Screening crystals that contain molybdenum for a set value of band gap

This search runs through 10 crystals that contain molybdenum to find a band gap of 2.58 eV, allowing 0.10 eV. Calculations with r2SCANh in VASP are done for one crystal at a time. All structures had been relaxed with PBE+D3(BJ) before these calculations. Listed below is the mean atomic mass, already available, for each candidate.

```
candidate    structure  mean atomic mass (u)
MoTeSe            P3m1                 100.8
TiMoN2F4          Amm2                  31.0
Mo4Te2Se3S3       P3m1                  81.0
MoSeS            P-3m1                  69.0
MoGeN2F4          Amm2                  34.1
MoS2               R3m                  53.4
WMoSe4           P-6m2                  99.3
MoSeS             P3m1                  69.0
MoO3              Ama2                  36.0
MoTeSe           P-6m2                 100.8
```

Among crystals that contain molybdenum, a higher mean atomic mass has mostly gone with a smaller band gap in earlier results. The choice of candidates follows this.

The search starts with MoSeS (P3m1), which gives 0.89 eV. This is too low, so a crystal with a lower mean atomic mass is next: TiMoN2F4, with 31.0 u. It gives 2.58 eV. The search is complete. This crystal is the one that was looked for.